The question considered here is at which biaxial strain in the (0001) plane the density of Co4Si3Ge (R3) reaches 7.66 g/cm³, to within 0.01 g/cm³. It is answered by calculations with PBEsol in SIESTA 5.4.2. The available settings are restricted to -2.25, -1.5, -0.75 and 0 %, and no intermediate values can be computed.

A first calculation at 0 % yields 7.46 g/cm³. At this stage the result is too low. It is known that stretching a crystal usually lowers its density, and the search therefore moves to −0.75 %, where the value is 7.53 g/cm³.

A straight line through the last two runs reaches the target at about −2.14 %. The nearest available setting is −2.25 %, which gives 7.66 g/cm³. This result agrees with the target of 7.66 g/cm³ within the tolerance, and the search ends after three runs.